# Finding the strain along [001] under uniaxial stress that gives TaNbCo4 (F-43m) a set volume per atom

The task: find the strain along [001] under uniaxial stress that gives TaNbCo4 (F-43m) a volume per atom of 12.628 Å³, within 0.007 Å³. We calculate with PBE in VASP. We can run the calculation only at -2.4, -1.6, -0.8 and 0 %.

The search starts at -2.4 %, with a result of 12.536 Å³. Here stretching a crystal usually gives it more volume. Our result is too low, so -1.6 % is the sensible next step. It yields 12.570 Å³. Fit a straight line to the last two points. It predicts the target at about -0.24 %. At 0 %, the nearest setting, we obtain 12.642 Å³. Between -1.6 % and 0 % the value crosses the target. At -0.8 %, inside this range, we find 12.605 Å³. The search ends without a match. Results for -0.8 % and 0 % bracket the target of 12.628 Å³, but both miss the tolerance. We report 0 % as the closest, at 12.642 Å³. Linear interpolation puts the target near -0.30 %.